The task in this entry is to find the biaxial strain in the (100) plane at which the volume per atom of Zn5Se3S2 (I-4m2) comes to 22.61 Å³, with a tolerance of 0.02 Å³. I use PBE in CP2K. I can only run calculations at the following settings: 0, +0.5, +1 and +1.5 %.

Beginning with 0 %, I get 22.32 Å³. So far the result is too low. It is known that stretching a crystal usually gives it more volume. This points me to +1 %, and that run gives 22.61 Å³. This meets the target of 22.61 Å³ within the tolerance, so no further run is needed.